At what biaxial strain in the (11-20) plane does the volume per atom of AlGaIn2O6 (R3) reach 11.252 Å³, within 0.010 Å³? Calculations with MACE-MPA-0 in MACE are used to answer this. Only the settings 0, +0.5, +1 and +1.5 % may be used for the runs.

The first calculation, at +1 %, yields 11.314 Å³. Given that stretching a crystal usually gives it more volume, a value that is too high points towards +0.5 %. The run at that setting gives 11.249 Å³. The result meets the target within the tolerance, and the search stops here, after two runs.